Screening of crystals of four elements by effective hole mass

Among 13 crystals of four elements, a crystal with an effective hole mass of 1.343 mₑ is sought, within a tolerance of 0.070 mₑ. Each candidate is calculated in turn, with PBEsol in VASP. Structural relaxation was carried out separately, with r2SCAN, before the present calculations. Earlier calculations provide the minimum direct gap for every candidate, as given in the following table.

| candidate | structure | minimum direct gap (eV) |
|---|---|---|
| Ba3BPO7 | P6_3mc | 3.478 |
| CsLiZnF4 | P4/mmm | 5.107 |
| Al3InSb2P2 | R3m | 0.419 |
| SiGe2SnO8 | Imm2 | 1.843 |
| Ba4CaSn5O15 | P4/mmm | 1.482 |
| Mg3Zn2Cd3S8 | Pm | 1.790 |
| Ti2ZnGeO6 | R3 | 1.792 |
| Zn2Ge2AsP3 | C2 | 1.052 |
| Hf2Si2SO7 | Cm | 3.682 |
| HfSi2GeO8 | P3m1 | 4.150 |
| Ba3GaPO7 | P6_3mc | 3.293 |
| Rb2TaAgS4 | Fddd | 2.537 |
| Ge2SnTe2Se | P3m1 | 0.535 |

Among crystals of four elements, a larger minimum direct gap has in earlier results mostly gone with a larger effective hole mass, and the selection is made accordingly.

First, HfSi2GeO8 was calculated, giving 1.737 mₑ. Too high. Following the rule of thumb, Hf2Si2SO7 was chosen next for its smaller minimum direct gap of 3.682 eV, and it gave 1.506 mₑ. Drawing a straight line through the previous two results pointed to a minimum direct gap of about 3.352 eV. Among those left, Ba3GaPO7 (3.293 eV) was closest. Its result was 1.584 mₑ. For Ba3GaPO7, the result moved in the wrong direction. This shows that the minimum direct gap is not all that matters. The search continues with the remaining candidates. As the value is too high, the search moved to a smaller minimum direct gap, choosing Rb2TaAgS4 (2.537 eV). The calculation gave 1.497 mₑ. A linear estimate from the last two results placed the target at a minimum direct gap of about 1.199 eV. The nearest candidate left was Zn2Ge2AsP3 (1.052 eV), which gave 0.169 mₑ. The straight line through the two latest results met the target at a minimum direct gap of about 2.365 eV, and SiGe2SnO8, at 1.843 eV, was the nearest candidate left. It gave 1.300 mₑ. This identifies the crystal in question, and no further candidates were examined.